**The pressure at which TiSiGe (Fdd2) reaches a target lattice parameter c**

This entry records a search for the pressure that brings the lattice parameter c of TiSiGe (Fdd2) to 8.425 Å, with a tolerance of 0.006 Å. Each run uses PBE in VASP. The settings open to calculation are limited to 0, 1.5, 3 and 4.5 GPa.

The search begins at 0 GPa, which gives 8.467 Å. At this stage the result is too high. It is known that pressure usually shortens the lattice parameters, so the search moved to 1.5 GPa, which gave 8.427 Å. This meets the target within the tolerance, so the search is complete after two runs.